Which of the crystals that contain titanium has the wanted effective electron mass

The question was which of 11 crystals that contain titanium reaches an effective electron mass of 0.45 mₑ within 0.06 mₑ, and we answered it by calculating one candidate at a time with optB88-vdW in SIESTA. We took structures that had already been relaxed with r2SCAN. The band gap of every candidate is available from earlier calculations and is collected here.

```
candidate   structure  band gap (eV)
Ba2SrTi3O9         Cm           2.11
TiSiSn2O8        P3m1           2.89
SrTiAl2O6         R32           1.89
TiSi2GeO8          P3           4.28
Ba3ZrTi2O9     P4/mmm           1.78
Lu4Ti3O12         R-3           2.72
TiSi2SnO8        P3m1           3.43
BaCaTi2O6       Fm-3m           1.83
Ba3HfTi2O9       Amm2           2.56
TiSn3O8          P3m1           2.14
HfTi3O8         P-42m           2.47
```

The choice is guided by earlier results for crystals that contain titanium, in which a larger band gap mostly came with a larger effective electron mass. We started with TiSiSn2O8, which gives 0.73 mₑ. This is too high, so we turned to a crystal with a smaller band gap: Ba3HfTi2O9, whose band gap is 2.56 eV, gives 0.85 mₑ. The result for Ba3HfTi2O9 moved away from the target, against the rule of thumb, so the band gap is clearly not all that counts. We continued the search nonetheless. Since the result is too high, we chose TiSn3O8, whose band gap is smaller at 2.14 eV, and obtained 0.47 mₑ. This lies within the tolerance around the target of 0.45 mₑ, so this crystal is the one sought, found after three runs.